Search over biaxial strain in the (0001) plane for a target in-plane stress of TaMo3Se8 (P-6m2)

The aim is to find the biaxial strain in the (0001) plane at which TaMo3Se8 (P-6m2) has an in-plane stress of -1.8 GPa, within 0.3 GPa. Each run is a GFN1-xTB calculation in tblite. The choice of setting is restricted to -1.6, -0.8, +0.8 and +1.6 %.

The first run, at -0.8 %, gives -1.3 GPa.

The search moves to -1.6 %, because the value is too high and more stretching needs more tensile stress. At -1.6 % the result is -2.7 GPa.

The target, -1.8 GPa, lies between the results for -1.6 % and -0.8 %, which are adjacent settings. Both miss the tolerance. Closest: -0.8 % (-1.3 GPa). A straight line between the two points gives about -1.09 %.